This report covers a search among 8 crystals of space group P-6m2 that contain germanium for a density of states near the Fermi level of 1.050 states/eV per atom within 0.030 states/eV per atom. Each candidate is calculated separately with LDA in VASP. The geometries were taken from a previous relaxation with PBEsol. For guidance, the mean atomic mass of each candidate is known and tabulated here.

| candidate | mean atomic mass (u) |
|---|---|
| TiCo4Ge | 59 |
| Co4GeSn | 71 |
| Ru2GeO | 73 |
| Co4PtGe | 84 |
| Mn2Co2SiGe | 55 |
| Co4NiGe | 61 |
| Ge3C | 57 |
| Ni3Ge2 | 64 |

Among crystals of space group P-6m2 that contain germanium, a higher mean atomic mass has mostly gone with a higher density of states near the Fermi level in earlier results, and the search uses this to choose the next candidate. Co4PtGe is calculated first and gives 1.308 states/eV per atom. Since the result is above target, Ru2GeO is chosen for its lower mean atomic mass of 73 u. It gives 1.052 states/eV per atom. The value agrees with 1.050 states/eV per atom within tolerance, which identifies this crystal as the one being searched for.